**Crystals of space group C2/m: locating a crystal with a chosen formation energy**

We look among 13 crystals of space group C2/m for one with a formation energy of −1.26 eV/atom, within 0.05 eV/atom. The formation energy is calculated for one candidate at a time, with PBE+D3(BJ) in GPAW. The mean atomic mass is known for every candidate. It is listed below.

| candidate | mean atomic mass (u) |
|---|---|
| Nb5S8 | 55.46 |
| HfSeS | 96.51 |
| Sc2Bi2As3Br3 | 97.23 |
| HfNbSe4 | 97.88 |
| Sb2Te3 | 125.26 |
| BiSbTe2S | 123.60 |
| ZnSnO3 | 46.42 |
| Bi2S3 | 102.83 |
| TaMoS4 | 67.52 |
| PdPtSe2 | 114.86 |
| WSeS | 98.29 |
| Sb2AsPF | 73.68 |
| AgAsBr4 | 83.73 |

In earlier results for crystals of space group C2/m, a higher formation energy mostly comes with a higher mean atomic mass. Candidates are chosen with this in mind.

The search begins with TaMoS4, which gives −1.09 eV/atom. This is too high, so a crystal with a lower mean atomic mass is next: Nb5S8, with 55.46 u. It gives −1.28 eV/atom. This crystal is the one sought, and the search stops.